Calculations with r2SCAN in the unnamed code, one candidate at a time, look for a density of 8.660 g/cm³ within 0.300 g/cm³ among 12 crystals of space group Pm-3m that contain nitrogen.

Candidates and their known mean atomic mass:

```
candidate  mean atomic mass (u)
NbSi3N4                      29
Hf4C3N                       96
Zr4BN3                       52
Zr4CN3                       52
Zr3HfCN3                     63
Sc3ZrN4                      35
Ti4BN3                       31
ZrHf3N4                      85
YIn3N4                       61
Zr3HfN4                      64
Hf4BN3                       96
Hf3InN4                      88
```

Earlier results for crystals of space group Pm-3m that contain nitrogen show that a higher mean atomic mass mostly goes with a higher density. This guides the choice of candidates.

First candidate: Hf3InN4, 12.208 g/cm³. The value is above the target, so the next candidate has a lower mean atomic mass. This is YIn3N4 (61 u), which gives 7.694 g/cm³. Linear estimate for mean atomic mass: about 67 u. Next Zr3HfN4, the nearest remaining at 64 u: 8.837 g/cm³. This crystal is the one looked for, and the search ends here.